Question: at which biaxial strain in the (001) plane does the Fermi velocity of TiMoH (Amm2) reach 4.300 ×10⁵ m/s, within 0.010 ×10⁵ m/s? Calculations with PBEsol in GPAW 26.7.0 answer it. Runs are available only at -2.4, -1.6, -0.8 and 0 %.

Run 1 at -1.6 % gives 4.209 ×10⁵ m/s. The value is below the target. With one run the direction is not known, so the second run is at 0 %. Result: 4.062 ×10⁵ m/s. By a straight line through the last two results, the target lies near -2.59 %. So the next run is at -2.4 %. It gives 4.303 ×10⁵ m/s. That is close enough to 4.300 ×10⁵ m/s. Search done after three runs.